We want the strain along [100] under uniaxial stress that brings the band gap of Al7Ga2As6P3 (Cm) to 2.00 eV. A deviation of up to 0.04 eV is accepted. The runs use HSE06@PBE, in GPAW. The geometries come from an earlier relaxation with PBEsol. Bear in mind that the runs are limited to -4.5, -3, -1.5 and 0 %.

We start at 0 %. The result is 2.07 eV. The first setting was the outermost one available. Its value was too high. So the remaining choices all lie on one side. We try -3 % next and obtain 1.71 eV. Since the target falls between the values at -3 % and 0 %, we pick -1.5 % next. It yields 1.89 eV. Settings -1.5 % and 0 % sit next to each other. Their results lie either side of 2.00 eV. Neither falls within the tolerance. The best available is 0 %, at 2.07 eV. Drawing a line between the two results gives about -0.6 %.